Pressure as a control parameter for the minimum direct gap of BiVO4 (I4_1/a)

The target is a minimum direct gap of 2.48 eV for BiVO4 (I4_1/a), with an accepted deviation of 0.01 eV. The required pressure is found from a series of r2SCAN calculations in the unnamed code. The available settings are limited to -2, -1, 0, 0.9 and 2.1 GPa, and no runs are possible at other values.

At 0 GPa, a value of 2.52 eV is obtained in the first run.
The value obtained so far lies above the target. To determine the direction in which to proceed, a run at -2 GPa is added, and 2.56 eV is obtained.
A straight line through the last two runs reaches the target at about 2.00 GPa. The nearest available setting, 2.1 GPa, is used next and gives 2.48 eV.
The target is thereby met within the tolerance, so no further runs are made.

The table below lists each run described above, in the order of execution.

| pressure (GPa) | minimum direct gap (eV) |
|---|---|
| 0 | 2.52 |
| -2 | 2.56 |
| 2.1 | 2.48 |